**Identifying a crystal with a required ionisation energy among sheets that contain gallium**

We sought, among 16 sheets that contain gallium, a crystal with an ionisation energy of 6.4 eV, within 0.1 eV. The ionisation energy was calculated for one candidate at a time with PBE+D3(BJ) in VASP 6.6.1. Each candidate's band gap is already known from earlier calculations, and the values are tabulated as follows.

| candidate | form | band gap (eV) |
|---|---|---|
| Ga4TeSe3 | 2 layers | 1.23 |
| GaIn3Se3S | single layer | 1.66 |
| GaAgBr4 | 2 layers | 1.26 |
| GaGeTe | 2 layers | 0.53 |
| Ga2Te2ICl | 2 layers | 1.62 |
| GaSe | 2 layers | 1.49 |
| GaTe | turned 180°, Te over a hollow | 0.86 |
| LiGaCl4 | 3 layers | 3.28 |
| GaSBr | 2 layers | 1.44 |
| Ga4TeSe2S | 2 layers | 1.35 |
| Ga3SeS2 | 2 layers | 1.78 |
| Ga3InSe2S2 | 2 layers | 1.57 |
| AlGaCl6 | single layer | 3.97 |
| GaTeCl | 2 layers | 2.21 |
| Ga3Te2Se | single layer | 1.44 |
| GaIn5Te3Se3 | single layer | 1.50 |

The choice of the next candidate draws on earlier results for sheets that contain gallium, in which a larger band gap was mostly accompanied by a higher ionisation energy.

1. The first calculation, for Ga3SeS2, yields an ionisation energy of 5.7 eV.
2. The value lies below the target. The next candidate, GaTeCl, has a larger band gap of 2.21 eV and yields 6.5 eV.

Its value matches the target of 6.4 eV within the tolerance, so this is the crystal being looked for.